At which pressure does the lattice parameter c of TaNb3VN5 (R3m) come to 37.3973 Å, within 0.0100 Å? Calculations with r2SCAN in VASP 6.6.1 answer this. No values are stored for settings other than 0, 2, 4, 6 and 8 GPa.

The first run, at 0 GPa, gives 37.6724 Å. It is known that pressure usually shortens the lattice parameters. With the current value too high, the next setting is 2 GPa, and it gives 37.6017 Å.

A linear estimate from the previous two runs gives about 7.8 GPa. Next comes 8 GPa, the nearest available setting, with 37.3999 Å. Since this lies within the tolerance of the target, no further runs are needed.